# Search for a target minimum direct gap among crystals of space group R3m

A crystal with a minimum direct gap of 0.822 eV within 0.080 eV is sought among 14 crystals of space group R3m. The calculations, performed one candidate at a time, employ PBE in FLEUR. Prior to these calculations, all structures had been relaxed using PBEsol. The following table gives the known mean atomic mass for all candidates.

| candidate | mean atomic mass (u) |
|---|---|
| Tl3SbTe3 | 160 |
| AlInP2 | 51 |
| B2PN | 17 |
| SiC | 20 |
| Ga4InP5 | 55 |
| MgCdSe2 | 74 |
| Mg2Zn2TeSe3 | 68 |
| Al5As3P2 | 42 |
| Pb5Te2Se2S | 148 |
| YAlAsP | 55 |
| BaSrIN | 91 |
| LiSbSO | 44 |
| ZnBeSe2 | 58 |
| CdPbTe2 | 144 |

Among crystals of space group R3m, previous calculations indicate that a higher mean atomic mass generally accompanies a smaller minimum direct gap, and the selection is made accordingly.

The search starts with AlInP2, which gives 1.648 eV.

The result being too high, the search proceeds to BaSrIN, whose mean atomic mass of 91 u is higher. It returns 1.557 eV.

With the result too high, CdPbTe2 is selected for its higher mean atomic mass (144 u). Its calculated value is 1.401 eV.

This result is too high, so a crystal with a higher mean atomic mass is chosen next: Tl3SbTe3, with a mean atomic mass of 160 u. It gives 0.248 eV.

Drawing a straight line through the last two points, the target corresponds to a mean atomic mass near 152 u. Of those left, Pb5Te2Se2S is closest at 148 u, and its result is 0.466 eV.

The search thus closes without a result. Within the framework of the guiding rule, the results indicate that the wanted crystal should have a mean atomic mass from 144 u to 148 u, a range that contains none of the untried candidates. The closest result, obtained for Pb5Te2Se2S, was 0.466 eV.